The biaxial strain in the (0001) plane giving PtRu (R-3m) a volume per atom of 14.060 Å³ (within 0.010 Å³) is sought. Each run uses PBEsol in VASP. Runs are available only at -0.5, 0, +0.5 and +1 %.

First run at 0 % gives 14.150 Å³. The result is too high, and stretching a crystal usually gives it more volume. That points to -0.5 %, which was run next and gives 14.056 Å³. This is within the tolerance around the target of 14.060 Å³, so the search ends here after two runs. Exactly 14.060 Å³ would lie near -0.479 %, interpolating between the runs.